Searching among crystals that contain barium for a given elastic constant C44

Among 11 crystals that contain barium, one with an elastic constant C44 of 14 GPa, within 3 GPa, is sought. Candidates are calculated one at a time with r2SCAN in the unnamed code.

The table lists the volume per atom of each candidate from earlier calculations.

```
candidate                  volume per atom (Å³)
BaCd2Sb2 (P-3m1)                         32.782
Ba2TiRuO6 (P4/mmm)                       12.715
BaZrO3 (cubic perovskite)                14.872
BaNb2O6 (P-31m)                          15.616
Ba2Fe2Se2OF2 (I4/mmm)                    19.094
BaAlGa (P-6m2)                           29.996
BaMnF6 (Fm-3m)                           21.120
BaInBO3F2 (P-62c)                        13.323
BaHfS3 (cubic perovskite)                24.908
BaCaHf2O6 (P4/mmm)                       14.086
BaCaSn2O6 (P4/mmm)                       13.513
```

Among crystals that contain barium, a larger volume per atom mostly goes with lower values of elastic constant C44, according to earlier results. The search uses this.

1. For Ba2TiRuO6, the first candidate, the elastic constant C44 is 116 GPa.
2. This is above the target. A candidate with a larger volume per atom should help, and BaCd2Sb2 has one, at 32.782 Å³. Its result is 14 GPa.

That meets the target of 14 GPa, and the search stops after two runs.